### What thickness of a film with (100) faces gives TaVO5 (Pmn2_1) the electron affinity we are after

The question was at which thickness of a film with (100) faces the electron affinity of TaVO5 (Pmn2_1) reaches 4.92 eV, to within 0.01 eV. I've tried to answer it with PBEsol calculations in CP2K 2026.2. I should mention that the crystal structures were relaxed beforehand with PBE, not with the method used here. I should mention that I'm limited to 3.8, 5.6, 7.5 and 9.4 Å, and runs at any other setting aren't possible.

A first calculation at 5.6 Å came out at 5.04 eV. Too high, then, though from one point there's no telling which way to go. I therefore did a second run at 9.4 Å, which came out at 5.15 eV. That step went the wrong way, so the next run was at 3.8 Å, on the other side. It gave 4.91 eV. This meets the target of 4.92 eV. The answer is therefore 3.8 Å, with 4.91 eV, found in three runs.

All the runs are set out below in chronological order.

| thickness (Å) | electron affinity (eV) |
|---|---|
| 5.6 | 5.04 |
| 9.4 | 5.15 |
| 3.8 | 4.91 |